Our task is to find, among 13 crystals of space group I-42m, a crystal with a band gap of 3.633 eV, within 0.100 eV. Each candidate is calculated in turn with rev-vdW-DF2, using VASP.

From earlier calculations we already know the mean nearest-neighbour distance of each candidate, as listed in the following table.

```
candidate   mean nearest-neighbour distance (Å)
AlPO4                                    1.6094
Si3GeO8                                  1.6673
Cu2HgPbTe4                               2.6631
ZnGa2S4                                  2.3125
Li2AlGaI8                                2.6982
TiZnCu2S4                                2.3026
Cu2WS4                                   2.2671
Cu2HgSnTe4                               2.6494
ZnCu2GeS4                                2.2957
Si3GeS8                                  2.1692
CdCu2GeTe4                               2.6201
WSi2GeO8                                 1.7746
CdAg2GeTe4                               2.7084
```

Since earlier results for crystals of space group I-42m mostly pair a larger mean nearest-neighbour distance with a smaller band gap, we can use the mean nearest-neighbour distance to steer the search among these candidates.

We start with ZnCu2GeS4, whose band gap comes out as 0.278 eV. To raise the result, a candidate with a smaller mean nearest-neighbour distance is selected: Si3GeO8 (1.6673 Å), giving 3.658 eV. That falls within the tolerance, so the search ends here with this crystal after two runs.